**Targeting a given electron affinity within films with (001) faces**

Among 13 films with (001) faces, a crystal with an electron affinity of 2.203 eV, within 0.100 eV, was sought. The electron affinity was calculated for one candidate at a time with HSE06 in VASP. The structures used in these calculations had previously been relaxed with PBE.

Values of the band gap from earlier calculations are collected below for all candidates.

```
candidate         crystal structure                    film  band gap (eV)
SrO(001)                  rock salt                   7.8 Å            3.3
MgO(001)                  rock salt                   6.4 Å            4.8
Zr3Ti3Se4O8(001)                  –  8 Å, Se at the surface            1.9
BiVO4(001)                   I4_1/a                  11.8 Å            3.5
CsGaS2(001)                    C2/c                  13.8 Å            3.7
HfSi2O6(001)                      –  8 Å, Hf at the surface            2.1
Li2HIO(001)                    Pnma                   6.6 Å            4.9
Hg2As3I(001)                   C2/c                   4.2 Å            2.0
CsCl(001)                 rock salt                   7.1 Å            5.7
CdSbS2Cl(001)                  Pnma                  19.2 Å            1.6
PbF2(001)                      Pnma                  11.5 Å            5.7
GaN(001)                  rock salt                  10.7 Å            0.9
V2Sn3O10(001)                     –   8 Å, V at the surface            3.2
```

For films with (001) faces, earlier results indicate that the electron affinity tends to be smaller when the band gap is larger. This was used to select the next candidate.

1. First, Hg2As3I(001) was calculated. The result is 3.532 eV.
2. Too high. Moving to a larger band gap, the next candidate is BiVO4(001) (3.5 eV), which yields 4.699 eV.
3. Against the rule of thumb, BiVO4(001) lies further from the target. Other factors than the band gap evidently matter. The search continues. Since the value exceeds the target, PbF2(001) was taken next because of its larger band gap of 5.7 eV. The result is 1.798 eV.
4. The result is too low. The next candidate, Li2HIO(001), has a smaller band gap (4.9 eV) and gives 1.823 eV.
5. To raise the result, a candidate with a smaller band gap was selected: MgO(001), with 4.8 eV. It gives 1.540 eV.
6. MgO(001) moved the result away from the target. The band gap thus does not fully govern the outcome, and the search was continued. Since the value falls short of the target, CsGaS2(001) was taken next because of its smaller band gap of 3.7 eV. The result is 2.252 eV.

The result matches the target of 2.203 eV within the tolerance, so this is the crystal sought.